## Pressure required for a target mean nearest-neighbour distance of GeTe (R3m)

At which pressure does the mean nearest-neighbour distance of GeTe (R3m) reach 2.8245 Å, within 0.0010 Å? Calculations with PBEsol in VASP answer this. Settings other than 0, 1.5, 3 and 4.5 GPa are not available.

At 0 GPa, the first result is 2.8332 Å. The value so far is too high. Since pressure usually brings the atoms closer together, the next setting is 1.5 GPa, which gives 2.8246 Å. The target 2.8245 Å is met within the tolerance, which ends the search after two runs.